Task: find the pressure at which the Fermi velocity of Ag2PSe (R-3m) reaches 6.8 ×10⁵ m/s, within 0.1 ×10⁵ m/s. Calculations use PBE in SIESTA 5.4.2. Runs can only be made at the following settings: 0, 2.5, 5 and 7.5 GPa.

The first run, at 0 GPa, gives 6.6 ×10⁵ m/s.
Setting 2.5 GPa was chosen next. The first run, at the end of the available range, had given a value below the target, which leaves only settings on one side. The run with 2.5 GPa gives 6.8 ×10⁵ m/s.
The search ends here, since the result is close enough to the target. Total: two runs.